For GaB2PN2 (I-4m2), we looked for the biaxial strain in the (001) plane at which the minimum direct gap was 0.950 eV, give or take 0.005 eV. We ran LDA in FLEUR MaX-R8.1 at one setting after another. The structures used here came from an earlier relaxation with PBEsol. We could only run calculations at -1.2, 0, +1.2 and +2.4 %, so we limited the search to these settings.

As a starting point we chose 0 %. The result was 0.885 eV. The value was below the target, but a single run did not show the direction to move in. We tried -1.2 % next and got 0.850 eV. The last two runs defined a straight line, which met the target at about +2.2 %. We chose +2.4 % as the nearest setting, and it gave 0.951 eV. That was close enough, and the search ended here.